We search 11 crystals that contain arsenic for a minimum direct gap of 2.62 eV, within 0.06 eV, calculating one candidate after another with PBE0@PBE in GPAW 26.7.0. Structure relaxation was done first, with PBEsol, and the values here build on those structures. This table gives the known mean atomic mass for every candidate.

| candidate | structure | mean atomic mass (u) |
|---|---|---|
| Ga2AsP | R3m | 61 |
| AlInAsP | P3m1 | 62 |
| SrMg2As2 | P-3m1 | 57 |
| AlGaIn2As3P | Cm | 73 |
| Al5GaAs6 | Pm | 55 |
| Ga4SbAsP2 | Cm | 67 |
| CaGa2As2 | P2_1/c | 66 |
| AlGa5As6 | P3m1 | 69 |
| Al4SbAsP2 | Pmm2 | 46 |
| AlGa2AsP2 | Imm2 | 51 |
| AlTlAsP | P3m1 | 84 |

We can use what is known for crystals that contain arsenic. In earlier results, those with a higher mean atomic mass mostly had a smaller minimum direct gap, so that is how we pick.

The first calculation, for Al5GaAs6, gives a minimum direct gap of 2.71 eV. That is too high, so the next pick has a higher mean atomic mass: SrMg2As2, at 57 u. It gives 2.97 eV. Against the rule of thumb, SrMg2As2 landed further from the target. The mean atomic mass clearly is not the whole story, so we keep going. Since that is too high, we choose AlInAsP, with a higher mean atomic mass of 62 u, and obtain 2.62 eV. This is the crystal we were after, found after three runs.